We search 13 crystals that contain indium for one with an effective hole mass of 0.42 mₑ, within 0.02 mₑ. One candidate at a time is calculated with LDA in SIESTA 5.4.2. All structures had first been relaxed with PBEsol. The properties were then calculated with another method.

Before choosing, we collect what is already known. Earlier calculations provide the band gap for each candidate:

<table>
<tr><th>candidate</th><th>band gap (eV)</th></tr>
<tr><td>Al2InAs3 (I-4m2)</td><td>0.969</td></tr>
<tr><td>YSc3In2N6 (C2/m)</td><td>0.620</td></tr>
<tr><td>Ga5In2N7 (I-4m2)</td><td>0.894</td></tr>
<tr><td>InAlN2 (P3m1)</td><td>1.093</td></tr>
<tr><td>YAl2InN4 (P2/m)</td><td>1.252</td></tr>
<tr><td>AlGa2In2P5 (R3m)</td><td>0.873</td></tr>
<tr><td>Sc2GaInS6 (Cm)</td><td>1.296</td></tr>
<tr><td>AlInP2 (P3m1)</td><td>1.353</td></tr>
<tr><td>ScInSi2O7 (C2)</td><td>3.486</td></tr>
<tr><td>Ga2In3AsP4 (Imm2)</td><td>0.535</td></tr>
<tr><td>Y2ScInN4 (R3m)</td><td>0.736</td></tr>
<tr><td>Al3InSb4 (P-4m2)</td><td>0.902</td></tr>
<tr><td>Sr2YInSe5 (Cmc2_1)</td><td>1.202</td></tr>
</table>

Earlier results for crystals that contain indium show that those with a larger band gap mostly have a larger effective hole mass. This rule guides the choice of the next candidate. We start with ScInSi2O7, which gives 2.38 mₑ. The result is above the target. The next choice is a crystal with a smaller band gap: Al2InAs3, at 0.969 eV. It gives 0.15 mₑ. To raise the result, we choose a larger band gap. The candidate Sc2GaInS6 (1.296 eV) gives 0.65 mₑ. Linear estimate: a band gap of about 1.146 eV. Nearest candidate left: InAlN2, with 1.093 eV. Result: 0.43 mₑ. No further crystals need to be checked, because this result is within the tolerance. This crystal is the one that was looked for.